# Which of the crystals that contain yttrium meets the minimum direct gap requirement

We search 12 crystals that contain yttrium for a minimum direct gap of 2.119 eV within 0.200 eV, running BLYP in SIESTA 5.4.2 on one candidate after another. The crystal structures come from an earlier relaxation with PBE.

The following table gives the mean atomic mass of every candidate.

| candidate | structure | mean atomic mass (u) |
|---|---|---|
| Y3Sc2Al2N7 | R3m | 36.3 |
| YScInN3 | P3m1 | 48.5 |
| Y3AlIn2N6 | P4mm | 50.6 |
| La2YAlO6 | P4/mmm | 49.0 |
| Y3GaIn2N6 | P4mm | 54.2 |
| YScO3 | Pnma | 36.4 |
| YTaO4 | C2/c | 55.6 |
| YAlO3 | R-3c | 32.8 |
| Y2Ni2BiSb | R3m | 104.3 |
| YGaIn3N5 | R3m | 57.3 |
| Y2O3 | Ia-3 | 45.2 |
| Y2AlGaO6 | R3 | 37.1 |

Within crystals that contain yttrium, a higher mean atomic mass mostly means a smaller minimum direct gap, as earlier results show. This trend steers the selection.

1. The first candidate is Y2AlGaO6, with a minimum direct gap of 3.593 eV.
2. That is too high, so the next candidate has a higher mean atomic mass: Y3GaIn2N6, at 54.2 u. It gives 0.421 eV.
3. A linear estimate places the target at about 45.0 u in mean atomic mass, so we run Y2O3, whose mean atomic mass of 45.2 u is nearest. The result is 4.310 eV.
4. The linear estimate from the last two results points to a mean atomic mass near 50.3 u. We take Y3AlIn2N6 (50.6 u), the nearest of those left, and get 0.461 eV.
5. A straight line through the last two results puts the target at a mean atomic mass of about 48.3 u. The closest remaining candidate is YScInN3, at 48.5 u, and it gives 2.121 eV.

The result lies within the tolerance, so this is the crystal we look for, found after five runs.